The question was which of 13 crystals that contain phosphorus had a maximum zone-centre phonon frequency without LO shift of 259.0 cm⁻¹, within 8.0 cm⁻¹. We calculated the maximum zone-centre phonon frequency without LO shift one candidate at a time, with PET-OMat-S+D3(BJ) in UPET. Each candidate had a volume per atom from previous calculations. These values are listed below.

| candidate | structure | volume per atom (Å³) |
|---|---|---|
| MgCdSn2P4 | I-4 | 24.88 |
| Sc2PBrCl2 | P2/m | 27.06 |
| In2AsP | P-4m2 | 27.05 |
| Al4GaAs4P | R3m | 22.26 |
| TaNbP2 | Imm2 | 15.54 |
| Ca2PI | P3m1 | 31.66 |
| Al4AsP3 | P-4m2 | 20.85 |
| Na5PH2 | P4/mmm | 20.63 |
| Al3As2P | P3m1 | 21.89 |
| Al3Ga3AsP5 | P3m1 | 20.65 |
| TaPBr8 | P2/m | 28.84 |
| ZrPCl | P3m1 | 22.73 |
| In4SbP3 | P-43m | 27.79 |

For crystals that contain phosphorus, earlier data linked volume per atom and maximum zone-centre phonon frequency without LO shift. A larger volume per atom mostly came with a lower maximum zone-centre phonon frequency without LO shift. That guided which candidate we tried. First came Al3As2P. Its maximum zone-centre phonon frequency without LO shift was 435.4 cm⁻¹. That was too high. So a crystal with a larger volume per atom came next: In4SbP3, with 27.79 Å³. It gave 296.6 cm⁻¹. Fitting a straight line to the last two results gave a volume per atom of about 29.39 Å³. The next run was on TaPBr8, with 28.84 Å³. The value was 257.9 cm⁻¹. This crystal met the target of 259.0 cm⁻¹. The search ended.